## Searching sheets that contain sulfur for a target effective hole mass

Among 8 sheets that contain sulfur, we look for one with an effective hole mass of 2.998 mₑ within 0.060 mₑ, calculating the effective hole mass with LDA in GPAW for one candidate at a time.

Earlier calculations give the minimum direct gap of each candidate, as the following table lists.

| candidate | form | minimum direct gap (eV) |
|---|---|---|
| In4TeSe2S | single layer | 1.4 |
| W2TeS3 | single layer | 1.7 |
| Ba2GeSnS4 | single layer | 0.6 |
| SnS2 | 4 layers | 1.6 |
| Ga2SeS | single layer | 2.4 |
| SnS | single layer | 1.2 |
| GeS | single layer | 0.6 |
| Ga4TeSe2S | single layer | 1.6 |

Earlier results establish a rule that holds for sheets that contain sulfur: the minimum direct gap and the effective hole mass mostly rise together. This rule steers the search.

The first candidate is In4TeSe2S, and its effective hole mass comes out as 0.252 mₑ. The result is too low. A larger minimum direct gap points to W2TeS3, with 1.7 eV, and the calculation gives 0.513 mₑ. To bring the result up, we take a crystal with a larger minimum direct gap, namely Ga2SeS at 2.4 eV. Its result is 3.033 mₑ. The result matches the target within the tolerance, which identifies this crystal as the one sought.